The question is at which strain along [11-20] under uniaxial stress the volume per atom of HgSiPN (P3m1) reaches 17.836 Å³, within 0.010 Å³. I answer it with PET-OMat-S calculations in UPET 0.3.1. The available runs cover -1.5, -0.75, 0, +0.75 and +1.5 %, with nothing in between.

My first run is at +0.75 %. It gives 17.764 Å³.

The value so far is too low. Since stretching a crystal usually gives it more volume, I move to +1.5 %, which gives 17.829 Å³.

It falls within the tolerance, which ends the search after two runs.